Finding the biaxial strain in its plane that gives TaWTe4 (single layer) a target mean nearest-neighbour distance

The task is to find the biaxial strain in its plane at which TaWTe4 (single layer) has a mean nearest-neighbour distance of 2.741 Å, within 0.001 Å. Calculations with PBEsol in ABINIT provide the answer. You can run the calculation only at -2, -1, 0, +1 and +2 %.

The search begins at 0 %, which gives 2.737 Å. So far the result is too low. We know that stretching a crystal usually moves its atoms apart. This tells us which side to search, and the next run uses +2 %, which gives 2.745 Å. From a linear estimate, the target lies at about +1.0 %. You run the nearest setting, +1 %, which gives 2.741 Å. That meets the target within the tolerance. The search ends here, after three runs.